Among 14 crystals that contain niobium, a crystal with a formation energy of −2.24 eV/atom, within 0.10 eV/atom, is sought. Each formation energy comes from a PBE calculation in VASP, done one candidate after another. For the candidates, earlier calculations provide the mean nearest-neighbour distance listed here.

```
candidate    structure  mean nearest-neighbour distance (Å)
Zr3Hf2NbZn6       Cmm2                                2.792
ZrNbSi2O8          I-4                                1.752
TaNbGa2N4         P3m1                                2.131
NbMoCN          P4/mmm                                2.177
Sr2HfNbO6         I4/m                                2.169
HfTi2NbO8         C222                                1.993
Nb2BiAsS4        P-3m1                                2.539
ZrNb              R-3m                                3.079
NbReB             Fmmm                                2.389
Na2TaNbO6           C2                                2.052
Nb12AlAgPt2       P2/m                                2.659
HfTa2Nb4N7          Cm                                2.184
Ba2ScNbO6       P4/mmm                                2.190
NbAlBi              Cc                                2.820
```

Among crystals that contain niobium, a larger mean nearest-neighbour distance has mostly gone with a higher formation energy in earlier results. The search uses this as a guide.

The first candidate is Nb12AlAgPt2, with a formation energy of −0.23 eV/atom. Na2TaNbO6 follows, as its mean nearest-neighbour distance of 2.052 Å is smaller and the last result was too high. The result is −2.56 eV/atom. The last two results, joined by a straight line, suggest a mean nearest-neighbour distance near 2.135 Å. Next is TaNbGa2N4 (2.131 Å), the closest remaining, with −0.46 eV/atom. Across three runs, the search did not find the wanted crystal. Going by the results and the guiding rule, its mean nearest-neighbour distance ought to be between 2.052 Å and 2.131 Å. None of the untried candidates is in that range. The closest result came from Na2TaNbO6, at −2.56 eV/atom.